Which strain along [001] under uniaxial stress brings the Young's modulus of Li2CN2 (I4/mmm) to a set value

Using PBEsol in Quantum ESPRESSO 7.5, we calculate the Young's modulus of Li2CN2 (I4/mmm) at several values of the strain along [001] under uniaxial stress until it reaches 45.12 GPa, within 0.50 GPa. Here the available settings are -1, 0, +1 and +2 %, and results exist for no others.

A first calculation at -1 % yields 38.81 GPa. We started at one end of the available settings, and the value there is too low. Only the settings on the opposite side can help, so the next run uses +1 % and yields 45.32 GPa.

Since this lies within the tolerance of the target value, we stop here, having made two runs in total. Interpolating between the runs, we estimate that a value of exactly 45.12 GPa would lie at about +0.94 %.